Using PBEsol in VASP, the biaxial strain in the (0001) plane was adjusted from run to run to bring the density of SnPbTeS (R3m) to 7.24 g/cm³, within 0.01 g/cm³. The available settings are limited to -1.5, -1, -0.5 and 0 %.

Starting at 0 %, the value obtained is 7.14 g/cm³. The value so far is too low. Since stretching a crystal usually lowers its density, the next run used -0.5 %, which gave 7.17 g/cm³.

Drawing a straight line through the last two results puts the target near -1.67 %. At -1.5 %, the nearest setting available, the value is 7.24 g/cm³. This is within the tolerance of the target, so the search ends here.